### Adjusting biaxial strain in the (001) plane to reach a target density in TaIrTe4 (Pmn2_1)

The question is: what biaxial strain in the (001) plane brings the density of TaIrTe4 (Pmn2_1) to 9.575 g/cm³, to within 0.020 g/cm³? The calculations use PBE+D3(BJ) in VASP 6.6.1. The available settings are -2, -1, 0, +1 and +2 %. Values between them cannot be run.

Run 1 is at 0 % and gives 9.684 g/cm³. The next run uses +2 % and gives 9.510 g/cm³. This choice follows from two facts: the value so far is too high, and stretching a crystal usually lowers its density. A straight line through the last two runs reaches the target at about +1.3 %. The nearest available setting is +1 %, and it gives 9.612 g/cm³. The target of 9.575 g/cm³ lies between the results of +1 % and +2 %. These two settings are neighbours, so there is nothing left to try between them, and neither result is within the tolerance. The closer result belongs to +1 %, at 9.612 g/cm³. By linear interpolation, the target would be reached at about +1.4 %.